### Lattice parameter c of Be5CdTe6 (P31m) as a function of share of Be replaced by Mg

The task is to determine the share of Be replaced by Mg that brings the lattice parameter c of Be5CdTe6 (P31m) to 7.46 Å, allowing a deviation of 0.04 Å. Each run is an r2SCAN calculation in the unnamed plane-wave code. Consider only 0, 20, 60, 80 and 100 %, since runs at any other setting are not possible here.

At 0 %, the calculation yields 6.74 Å. The first value is too low, and it was obtained at an end of the range. Only one direction is left. Setting 20 % gives 6.94 Å. The line through the two most recent results meets the target at roughly 72 %. Rounded to an available setting, this is 80 %, giving 7.34 Å. A linear estimate based on the last two runs gives about 98 %. At 100 %, the nearest available setting, the result is 7.48 Å. This lies within the tolerance, and the search ends.